**Setting the volume per atom of Nb3Mn8Al (P3m1) by adjusting the biaxial strain in the (0001) plane**

This search targets a volume per atom of 12.75 Å³ (within 0.02 Å³) for Nb3Mn8Al (P3m1) by varying the biaxial strain in the (0001) plane. All runs use PBE in VASP 6.6.1. The settings available to me were -3, -2, -1 and 0 %, and I have no results in between.

My first run, at 0 %, gives 12.87 Å³. At this point my result was too high. It is known that stretching a crystal usually gives it more volume, so the next setting I chose was −1 %, and it yielded 12.74 Å³. This matches the target of 12.75 Å³ within the tolerance, so I stopped the search after two runs.